The aim is to find the biaxial strain in the (001) plane that brings the minimum direct gap of V3In3N8 (Pm) to 1.312 eV, within 0.010 eV. We answer this with PBE in GPAW 26.7.0. The available settings are limited to 0, +1.2, +2.4 and +3.6 %.

A first run at 0 % gives a value of 1.355 eV. Since the first run starts from the edge of the range and gives too high a value, the search can only move one way. The run with +2.4 % follows and gives 1.220 eV. A straight line through the last two runs reaches the target at about +0.8 %. The nearest available setting is +1.2 %, which gives 1.310 eV. This satisfies the tolerance, and the search concludes.